The aim is to identify, among 12 crystals of space group Cmcm that contain oxygen, a crystal with a band gap within 0.200 eV of 3.698 eV. The band gap is obtained with PBE0@PBE in GPAW for a single candidate at a time. The crystal structures had previously been relaxed with r2SCAN, and these calculations were made on the relaxed structures.

The following table gives the mean atomic mass of every candidate, which is available beforehand:

| candidate | mean atomic mass (u) |
|---|---|
| Sn2Pb3O7 | 81 |
| Ga2O3 | 37 |
| ZrAl2O5 | 28 |
| Ca3Sn2O7 | 39 |
| Ca4BiSbO | 72 |
| WO3 | 58 |
| Sr3Sn2O7 | 51 |
| MgHf2O5 | 58 |
| MgSO4 | 20 |
| La3NbO7 | 57 |
| BiPO4 | 51 |
| Al2SiO5 | 20 |

Earlier results for crystals of space group Cmcm that contain oxygen show that those with a higher mean atomic mass mostly have a smaller band gap. This guides the choice of candidates.

Starting with ZrAl2O5, one obtains a band gap of 7.502 eV. As the result exceeds the target, the next candidate should have a higher mean atomic mass. WO3, with 58 u, gives 3.643 eV. This crystal is the one sought, and the search concludes after two runs.